Target: a lattice parameter c of 9.781 Å within 0.010 Å for LaNi2Ge2 (Fmmm). Variable: share of Ge replaced by Si. Calculations: PBEsol, VASP. The admissible settings are 0, 25, 50, 75 and 100 %, and no others.

First result, at 50 %, is 9.673 Å. The result falls short of the target. To find the direction, a second run is made at 75 %, giving 9.586 Å. A straight line through the last two runs reaches the target at about 19 %. The nearest available setting is 25 %, which gives 9.704 Å.

Continuing in the same direction, to 0 %: 9.782 Å. That meets the target of 9.781 Å within the tolerance, so no further run is needed. For exactly 9.781 Å, interpolation between runs points to about 0.3 %.